### Which share of Se replaced by Bi gives ZrSe3 (P2_1/m) the lattice parameter b we want?

Here the task is to tune the share of Se replaced by Bi until the lattice parameter b of ZrSe3 (P2_1/m) is 3.711 Å, within 0.003 Å. The runs are done with r2SCAN+D3(BJ) in the unnamed code. You can only run the calculation at the following settings: 0, 4.17, 8.33 and 16.67 %.

Starting at 16.67 %, we obtain 3.691 Å.

Our first run sat at the end of the range of settings, and its value came out too low. Only settings on one side remain, so we try 4.17 % next, which gives 3.720 Å.

A straight line through the last two runs reaches the target at about 8.0 %. The nearest available setting is 8.33 %, which gives 3.712 Å.

That is close enough to the target of 3.711 Å, and we stop after three runs.